The question was at which pressure the volume per atom of In2CdSe4 (I-42m) would reach 27.41 Å³, within 0.20 Å³, and we answered it with PBE calculations in GPAW. Only the settings 0, 1.5, 3 and 4.5 GPa are admissible for the calculations.

We started at 4.5 GPa and got 26.44 Å³. At this point the value was too low. We knew that pressure lowers the volume per atom, so we moved to 1.5 GPa, which gave 28.43 Å³. From the last two runs, a linear estimate gave about 3.0 GPa. We could not run exactly there, so we took 3 GPa and got 27.32 Å³. That landed within the tolerance, which ended the search.